### TaW2N3 (P-6m2): adjusting biaxial strain in the (0001) plane to reach a prescribed in-plane stress

Calculations with PBE, performed in ABINIT, are used to determine the biaxial strain in the (0001) plane at which the in-plane stress of TaW2N3 (P-6m2) equals -14.543 GPa to within 1.000 GPa. Within this study, a crystal can be evaluated at -2, -1, +1 and +2 % only.

At +1 %, the initial calculation yields 6.227 GPa. So far the value is too high. It is known that more stretching needs more tensile stress. The search therefore moves to -1 %, and the result is -6.806 GPa.

Drawing a straight line through the two most recent points, one expects the target at roughly -2.2 %. The run at -2 %, the nearest available setting, gives -14.650 GPa. At -2 % the value of -14.650 GPa meets the target, and the search concludes after three runs.